Calculations with revTPSS in VASP determine the share of Pb replaced by Al at which the lattice parameter a of Mg2Pb (antifluorite) comes to 6.8177 Å, within 0.0030 Å. The available settings are limited to 0, 6.25, 12.5 and 25 %.

The first run, at 0 %, gives 6.8774 Å. With the extreme setting, the first result was too high. The search therefore continued on the one remaining side with 12.5 %, which gave 6.8436 Å. A straight line through the last two runs reaches the target at about 22.1 %. The nearest available setting, 25 %, gives 6.8159 Å. This meets the target of 6.8177 Å within the tolerance, and the search stops after three runs.